### Picking one of the crystals of space group P4/mmm by its minimum direct gap

Which of these 11 crystals of space group P4/mmm has a minimum direct gap of 3.12 eV, within 0.07 eV? To answer that, the candidates were calculated one at a time with PBEsol in the unnamed code. The table below lists the formation energy for each candidate, as known from earlier calculations.

```
candidate    formation energy (eV/atom)
SrTi2PbO6                        −2.812
K2TaSbO6                         −2.161
Sc2InN3                          −1.275
BaTi2PbO6                        −2.794
Ba4Zr3HfO12                      −3.392
Ba3Hf2SnO9                       −3.060
BaZrGa2O6                        −2.299
CaTi2PbO6                        −2.777
BaSrO2                           −2.658
BaHf2SnO6                        −2.926
Ba4Zr3SnO12                      −3.118
```

The choice is guided by earlier results for crystals of space group P4/mmm: in those, a higher formation energy mostly came with a smaller minimum direct gap. The first candidate is BaHf2SnO6, and its minimum direct gap comes out at 2.93 eV. Since the value falls short, the next candidate is Ba4Zr3SnO12, whose formation energy of −3.118 eV/atom is lower. The result is 3.07 eV. This crystal is the answer, since its result is within the tolerance of the target.